We want a lattice parameter a of 3.9068 Å for Ga2TeSe (single layer), within 0.0100 Å. The setting to change is the share of Te replaced by S. All runs are PBEsol calculations in the unnamed plane-wave code. The available settings are 0, 33.3, 66.7 and 100 %. Runs at any other setting are not possible.

The first setting is 100 %. It gives 3.6550 Å. The first run used the setting at one end of the range, and its result was too low. Only settings on one side remain. The next run uses 33.3 % and gives 3.8141 Å. Still not there. We continue in the same direction to 0 %, which gives 3.9032 Å. The value matches 3.9068 Å within the tolerance, and no further run is needed.